The question is at which biaxial strain in the (110) plane the strain normal to the plane of SrLaGaO4 (I4mm) reaches -1.257 %, within 0.100 %. This is answered by calculations with PBEsol in VASP 6.6.1. It should be kept in mind that calculations are possible at -1.5, -0.75, +0.75 and +1.5 % and at no other settings.

The initial run was done at +0.75 % and yields -0.618 %. The value so far is too high. Since a crystal that is stretched in a plane usually gets thinner across it, the next run uses +1.5 %, which gives -1.204 %. The result is close enough to the target of -1.257 %, and two runs were needed in total.